My goal was a minimum direct gap of 5.71 eV for CdF2 (fluorite), within 0.01 eV, by adjusting the pressure. I did the calculations in GPAW at the HSE06@PBE level. The structures themselves come from an earlier relaxation with r2SCAN. Any run I do has to be at one of 0, 1.5, 3 and 4.5 GPa, as no other settings are possible.

The first calculation was at 0 GPa. It came out at 5.61 eV.

The value from my first run was too low, and that run had used the last setting available in that direction. That left one side only, so I tried 1.5 GPa and got 5.65 eV.

Still not far enough, so I pushed on to 4.5 GPa, which gave 5.70 eV.

This meets the target of 5.71 eV within the tolerance, and I ended the search after three runs.